### Search over biaxial strain in the (010) plane for a target density of LaYSiGeO7 (P1)

Runs with PBEsol in the unnamed plane-wave code were carried out on LaYSiGeO7 (P1) to find the biaxial strain in the (010) plane that gives a density of 4.59 g/cm³, within 0.01 g/cm³. Only the settings 0, +1.2, +2.4 and +3.6 % are available for the runs.

A first run was made at 0 %, giving 4.70 g/cm³. It is known that stretching a crystal usually lowers its density. As the current value is too high, +1.2 % is chosen for the next run, and a value of 4.65 g/cm³ is obtained.

Drawing a straight line through the last two results gives about +2.6 % for the target. At +2.4 %, the nearest setting available, 4.59 g/cm³ was found. This agrees with the target of 4.59 g/cm³ within the tolerance. The search is therefore completed, after three runs.